Among 10 crystals of three elements, one with a formation energy of −0.88 eV/atom within 0.06 eV/atom is sought. Each candidate is calculated separately using MS2 in VASP.

Earlier calculations provide the mean nearest-neighbour distance for all candidates, as listed below.

| candidate | structure | mean nearest-neighbour distance (Å) |
|---|---|---|
| Ge5Sn2Pb | P3m1 | 2.584 |
| AlGaO3 | cubic perovskite | 1.962 |
| Ti2AlRu3 | P4/mmm | 2.616 |
| ScInN2 | Pmmn | 2.255 |
| ScAlN2 | Pmmn | 2.073 |
| Hf4C3N | Pm-3m | 2.292 |
| TiTa3C4 | Cmmm | 2.203 |
| ScGaN2 | Pmmn | 2.132 |
| YScO3 | P3m1 | 2.177 |
| TaSbO5 | P2/m | 1.942 |

For crystals of three elements, earlier results indicate that the formation energy is mostly higher when the mean nearest-neighbour distance is larger. This rule guided the next choice.

The first candidate is ScAlN2, with a formation energy of −1.63 eV/atom. Because the result is too low, ScInN2 is calculated next, as its mean nearest-neighbour distance of 2.255 Å is larger. It gives −0.92 eV/atom. The target is met by ScInN2, with a value of −0.92 eV/atom.